The task is to find, among 11 crystals of three elements, a crystal whose maximum atomic spin moment is 2.86 μB within 0.20 μB. Each candidate is calculated in turn with PBE+U, using VASP. Previous calculations supply the volume per atom for all candidates. They are collected in the following table.

```
candidate	volume per atom (Å³)
CaV2O4 (Pnma)	11.11
Mn3TlO4 (Fm-3m)	14.19
Cs3CoO3 (P2_1/c)	25.67
MnWO5 (P4/n)	12.67
Ni2Te2O9 (Fdd2)	12.75
Cr6WO12 (R-3)	14.81
NiCu2F5 (C2/c)	12.08
GdRuSn (Pnma)	22.20
Na3NiF6 (P2_1/c)	12.69
MgMnSe2 (P-4m2)	26.97
Gd2Zn9Co3 (Cmcm)	15.99
```

Among crystals of three elements, a larger volume per atom mostly goes with a larger maximum atomic spin moment, as earlier results show. The search uses this to pick candidates.

First comes Gd2Zn9Co3, whose maximum atomic spin moment is 6.95 μB.

Above the target: the next choice is CaV2O4, with a smaller volume per atom of 11.11 Å³, giving 1.90 μB.

From a straight line through the two latest results, the target lies at a volume per atom of roughly 12.04 Å³. We take NiCu2F5, with 12.08 Å³, and obtain 1.84 μB.

The rule of thumb fails for NiCu2F5, whose result moved away from the target. The volume per atom is therefore not the only thing that counts. A larger volume per atom is needed after this low result, and Cr6WO12, at 14.81 Å³, is calculated next, giving 2.99 μB.

This crystal is the one sought, and the search ends.